We determine the biaxial strain in the (0001) plane at which InBPN (P3m1) attains a mean nearest-neighbour distance of 1.8198 Å to within 0.0009 Å, using PBE+D3 in CP2K. Runs can be carried out only at -2.4, -1.6, -0.8 and 0 %, with no intermediate settings.

Starting from 0 %, the calculation gives 1.8256 Å. -1.6 % is chosen next because the value is too high and stretching a crystal usually moves its atoms apart. This run gives 1.8141 Å. Linear estimation from the two latest runs gives about -0.81 %. The nearest available setting is -0.8 %, which returns 1.8199 Å. This value falls inside the tolerance, which concludes the search.